A search was made for the biaxial strain in the (0001) plane that brought the band gap of Sc3In2N5 (R-3m) to 1.25 eV, within 0.01 eV, using calculations with PBE in VASP 6.6.1. Runs were possible only at the following settings: -1.5, -0.75, 0, +0.75 and +1.5 %.

At -1.5 %, the initial calculation yielded 1.08 eV. Because the opening run sat at an extreme of the range and its result fell short of the target, the search continued from the one side left open. Setting -0.75 % was tried next and yielded 1.14 eV.

A straight line through the last two results reached the target at about +0.63 %. The nearest available setting was +0.75 %, which gave 1.25 eV. The value was within the tolerance, so the search concluded after three runs.

The runs described above are listed below in the order in which they were made.

| strain (%) | band gap (eV) |
|---|---|
| -1.5 | 1.08 |
| -0.75 | 1.14 |
| 0.75 | 1.25 |